**Identification of a crystal with a given mean nearest-neighbour distance among crystals that contain iron**

The search concerned 10 crystals that contain iron. A mean nearest-neighbour distance of 2.59 Å, with a tolerance of 0.02 Å, was to be found, and the candidates were calculated one at a time at the SevenNet-0 level with SevenNet.

The following table lists the candidates together with their known mean atomic mass.

```
candidate       structure  mean atomic mass (u)
VFeBi        half-Heusler                105.26
K2FeAgF6            Fm-3m                 35.59
YFeSi              P4/nmm                 57.61
Fe3Ni2Pt             Cmmm                 80.00
Fe2Ni2PdPt3          Cmmm                115.09
FeCo2SnC           P4/mmm                 60.89
FeNi            CsCl type                 57.27
FeNi2Cu              P2/m                 59.19
Ga2FePt            P4/mmm                 97.59
Sr2TaFeO6          P4/mmm                 50.80
```

Earlier results for crystals that contain iron show that those with a higher mean atomic mass mostly have a larger mean nearest-neighbour distance. This is used to guide the choice of candidates. A first calculation for FeCo2SnC gave 2.08 Å. Since the last result was too low, a candidate with a higher mean atomic mass was taken. For Fe2Ni2PdPt3 (115.09 u), 2.63 Å was obtained. A linear estimate from the last two results indicated a mean atomic mass of about 111.15 u. The nearest remaining candidate, VFeBi (105.26 u), yielded 2.58 Å. This crystal meets the tolerance and is recorded as the result of the search, which required three runs.